## Finding a chosen Fermi velocity among crystals of the CdI2 type

Using GPAW with r2SCAN, the Fermi velocity is calculated for one of 11 crystals of the CdI2 type after another, until one comes within 0.200 ×10⁵ m/s of 5.684 ×10⁵ m/s. All calculations start from structures that had already been relaxed with rev-vdW-DF2.

To guide the choice, the mean atomic mass is known for all candidates:

```
candidate,mean atomic mass (u)
MnTe2,103.38
FeI2,103.21
PtTe2,150.09
NiTe2,104.63
FeBr2,71.88
PtSe2,117.67
CoTe2,104.71
GeSe2,76.86
PdTe2,120.54
WS2,82.65
ReTe2,147.14
```

As a guide, earlier results show that crystals of the CdI2 type with a higher mean atomic mass mostly have a higher Fermi velocity.

1. The first candidate is FeI2, and its Fermi velocity comes out as 1.458 ×10⁵ m/s.
2. Too low. Moving to a higher mean atomic mass, the next choice is PtTe2 (150.09 u), which yields 5.741 ×10⁵ m/s.

So this is the crystal in question, and the search stops after two runs.